To locate the strain along [001] under uniaxial stress at which Sc2MnS4 (spinel) attains a transverse strain of −0.58 % within 0.06 %, we performed SevenNet-0 calculations in SevenNet 0.13.0 at several settings. Within the present set of calculations, the setting can take only the values -1.6, -0.8, +0.8 and +1.6 %, and values in between are not accessible.

We begin at −1.6 %, where the calculation yields 0.62 %. As the current result is too high and a crystal that is stretched in one direction usually shrinks across it, the search continues on the side this indicates, with −0.8 %. That run gives 0.31 %. Fitting a straight line to the last two results suggests a setting of about +1.50 %. The run at +1.6 %, which is closest to this estimate, gives −0.62 %. The result therefore agrees with the target of −0.58 % within the tolerance, and no further runs are needed.